Candidates from crystals that contain silicon for a required estimated Vickers hardness

Which of 9 crystals that contain silicon has an estimated Vickers hardness of 15.1 GPa, within 0.4 GPa? The estimated Vickers hardness is calculated with PBEsol in VASP, one candidate at a time.

Formation energy for each candidate, from earlier calculations:

| candidate | structure | formation energy (eV/atom) |
|---|---|---|
| Si5SnN8 | I-4 | -0.8893 |
| Si3Ge | Fmm2 | 0.1130 |
| SiGe4Sn | P3m1 | 0.0557 |
| Si7Sn | P-43m | 0.0780 |
| SiSn | P6_3mc | 0.1458 |
| Si2GeSn | Fmm2 | 0.1738 |
| InSiP | R3m | -0.0848 |
| SiGe2Sn | Pmm2 | 0.0785 |
| Si5Ge3 | P-43m | 0.0111 |

Past results for crystals that contain silicon: where the formation energy is higher, the estimated Vickers hardness is mostly lower. Choosing candidates on that basis. For Si2GeSn, taken first, the calculated estimated Vickers hardness is 4.9 GPa. That is below the target. Moved to a lower formation energy with InSiP, at -0.0848 eV/atom. Result: 5.9 GPa. Since the last result is too low, tried Si5SnN8 (a lower formation energy, -0.8893 eV/atom) and got 17.4 GPa. Search finished after three runs with no match. On the present results and the search rule, the formation energy wanted lies between -0.8893 eV/atom and -0.0848 eV/atom. The untried candidates all fall outside that range. Of those calculated, Si5SnN8 came closest, at 17.4 GPa.